The aim of this search is a band gap of 3.9 eV within 0.2 eV among 9 crystals of space group Pc. The band gap of each candidate was calculated individually with mBJ in VASP. I took the geometries from a prior relaxation with r2SCAN.

For all candidates, the mean atomic mass is known beforehand. The values are listed below.

| candidate | mean atomic mass (u) |
|---|---|
| ZnCd2HgS4 | 77.4 |
| Na2MgSiO4 | 20.3 |
| HfTiO4 | 48.4 |
| ZnCdSiGeO6 | 37.4 |
| Na2ZnSiO4 | 25.4 |
| ZnAg2SiSO3 | 48.7 |
| ZnAg2SiO4 | 46.7 |
| ZrHfO4 | 55.6 |
| Zn2SiGeP4 | 44.4 |

I picked the next candidate using a trend seen in earlier results for crystals of space group Pc, where those with a higher mean atomic mass mostly have a smaller band gap.

1. The first candidate is Na2MgSiO4, whose band gap comes out as 7.2 eV.
2. Because this is too high, I picked ZnAg2SiSO3 next, with a higher mean atomic mass (48.7 u). The calculation yields 2.3 eV.
3. Drawing a straight line through the two most recent results gives a mean atomic mass of roughly 39.4 u. I therefore calculated ZnCdSiGeO6 (37.4 u), the nearest candidate left, and obtained 4.0 eV.

This crystal is therefore the one I was looking for.